For YSe (rock salt), the biaxial strain in the (001) plane that brings the mean nearest-neighbour distance to 2.8166 Å within 0.0060 Å was sought through calculations with PBE in VASP. Runs are restricted to the settings -3, -2, -1 and 0 %.

The calculation at 0 %, the first of the series, gave 2.8851 Å. Because stretching a crystal usually moves its atoms apart, a value that is too high indicates on which side the next setting should lie. Accordingly, −2 % was tried, with a result of 2.8274 Å. The last step went in the right direction but not far enough, so the next run was made further on, at −3 %. It gave 2.7986 Å. The search was concluded without success. Neighbouring settings −3 % and −2 % give results on either side of 2.8166 Å, but outside the tolerance. A linear estimate puts the target at roughly −2.4 %, while the best available result is 2.8274 Å, for −2 %.